**How to set the strain along [0001] under uniaxial stress so that AlAs (wurtzite) reaches a chosen mean nearest-neighbour distance**

We want the strain along [0001] under uniaxial stress at which AlAs (wurtzite) has a mean nearest-neighbour distance of 2.444 Å, give or take 0.003 Å. The runs below use rSCAN in VASP 6.6.1. Only the following settings are available for the runs: -2, -1, 0, +1 and +2 %.

A first calculation at -2 % comes out at 2.439 Å. At this point the result is too low. The physics helps here: stretching a crystal usually moves its atoms apart. So 0 % is the sensible next step, and it returns 2.455 Å.

A straight line through the last two runs reaches the target at about -1.4 %. The nearest available setting is -1 %, which gives 2.452 Å. Neither -2 % nor -1 % is within the tolerance, although the target of 2.444 Å sits between their results and no setting lies between them. The closest result belongs to -2 %: 2.439 Å. A linear estimate places the target at about -1.6 %.